Goal: find among 10 films that contain cobalt a crystal whose surface energy is 1.31 J/m², within 0.07 J/m². Each candidate was calculated separately with PBEsol in Quantum ESPRESSO 7.5.

Each candidate's mean nearest-neighbour distance had been calculated earlier. These values are given below.

```
candidate         crystal structure    film  mean nearest-neighbour distance (Å)
LiCoSeO(11-20)                  R3m   9.4 Å                                 1.98
Fe2CoNi(110)                 P4/mmm   8.1 Å                                 2.37
FeCoNi(010)                    Imm2   3.5 Å                                 2.38
ZnCoAsBr(11-20)                 R3m   3.5 Å                                 2.34
CoNiSbAs(11-20)                P3m1   5.6 Å                                 2.34
AlCoNiRu(110)                 F-43m   4.1 Å                                 2.43
BaCoNiAs2(100)                I-4m2   4.0 Å                                 2.42
CoAgSi4(11-20)                 R-3m   3.8 Å                                 2.27
NaCoF4(010)                    Cmmm  14.2 Å                                 1.96
CoNiIrSi6(11-20)               P3m1   3.9 Å                                 2.29
```

Among films that contain cobalt, a larger mean nearest-neighbour distance had mostly gone with a higher surface energy in earlier results, and we chose candidates accordingly.

1. For FeCoNi(010), the first candidate, the result was 2.80 J/m².
2. The value was above the target. We moved to a smaller mean nearest-neighbour distance and took NaCoF4(010) (1.96 Å), which gave 0.16 J/m².
3. The value was below the target. We moved to a larger mean nearest-neighbour distance and took CoAgSi4(11-20) (2.27 Å), which gave 1.30 J/m².

The result was within the tolerance, and the search ended with this crystal.